Goal: pick, from 11 crystals of space group Pm-3m, a crystal with a volume per atom of 11.22 Å³ within 0.80 Å³. The volume per atom comes from PBE runs in VASP 6.6.1, one candidate at a time.

We have the mean atomic mass for all candidates in advance, as listed here.

| candidate | mean atomic mass (u) |
|---|---|
| MgTi3O4 | 28.99 |
| Zn3CdPt | 100.73 |
| Cd2Se3 | 92.35 |
| Al3Si2N3 | 22.39 |
| MgPt3N | 124.71 |
| Mg3ZrN | 35.63 |
| Cs4I | 131.71 |
| Li3OF | 11.16 |
| Cu3OF3 | 37.66 |
| TaRh3N4 | 68.21 |
| ScTa3Os | 155.61 |

Earlier results for crystals of space group Pm-3m show that a higher mean atomic mass mostly goes with a larger volume per atom. This guides the choice of the next candidate. The search begins with ScTa3Os. Its volume per atom comes out at 23.29 Å³. The result exceeds the target. We move to a lower mean atomic mass and take Cs4I (131.71 u), which yields 96.16 Å³. Against expectation, Cs4I shifts the result away from the target. We conclude that mean atomic mass alone does not control it and continue. To bring the value down, we pick a crystal with a lower mean atomic mass, Li3OF at 11.16 u. It gives 9.96 Å³. The straight line through the two latest results hits the target near a mean atomic mass of 12.92 u. Al3Si2N3, at 22.39 u, is the nearest remaining choice and returns 11.25 Å³. That result matches the target within the tolerance, and this crystal is the one the search looks for.